# Share of Nb replaced by V needed for a given Debye temperature in Nb6CoRh (Pm-3)

We search for the share of Nb replaced by V that brings the Debye temperature of Nb6CoRh (Pm-3) to 512.2 K. The tolerance is 7.0 K. All runs use PBEsol in the unnamed plane-wave code. We can run at 0, 16.7, 83.3 and 100 %. No other settings are possible.

The search begins with a run at 0 %, which gives 412.5 K.

The first run at an extreme setting gave a value that was too low. This leaves settings on one side only. We therefore try 83.3 %. The result is 512.7 K.

The tolerance is met, so the search ends. It took two runs in total.